Searching films that contain germanium for a chosen ionisation energy

The goal here is to find, among 10 films that contain germanium, a crystal with an ionisation energy of 5.04 eV, within 0.10 eV. Each candidate is calculated separately with LDA in VASP 6.6.1. The crystal structures were relaxed beforehand with PBEsol, a different method from the one used for these calculations.

Earlier calculations give the band gap for every candidate, as shown in the following table.

| candidate | crystal structure | film | band gap (eV) |
|---|---|---|---|
| Si2Ge(100) | C2/m | 17.5 Å, H-capped | 0.7 |
| GeSn(11-20) | R-3m | 4.3 Å, H-capped | 1.4 |
| GeO2(0001) | P3_221 | 5.7 Å | 2.0 |
| GeSnTeS(11-20) | R3m | 6.2 Å | 0.4 |
| GeSe2(110) | I-42d | 8.1 Å | 1.4 |
| Ge2SiN4(010) | P2_1/m | 4.5 Å | 0.6 |
| SiGe2Pb(11-20) | P3m1 | 10.4 Å | 0.2 |
| In2Ge2O7(110) | C2/m | 15.7 Å | 1.5 |
| Ge2SnSe3(010) | Cm | 6.0 Å | 0.6 |
| Sr2Ca2SiGe(100) | Pmn2_1 | 9.8 Å | 0.2 |

The choice of candidate is guided by earlier results for films that contain germanium, in which a larger band gap mostly came with a higher ionisation energy. The first candidate is Ge2SnSe3(010), with an ionisation energy of 4.87 eV. The value falls short of the target, so we go to a larger band gap. For Si2Ge(100) (band gap 0.7 eV), the result is 4.63 eV. The result for Si2Ge(100) went the wrong way, despite the rule of thumb. The band gap alone does not settle the question, so we keep searching. Since the result is below the target, we look for a larger band gap. GeSn(11-20), at 1.4 eV, gives 5.08 eV. This result meets the tolerance, so this crystal is the one we wanted.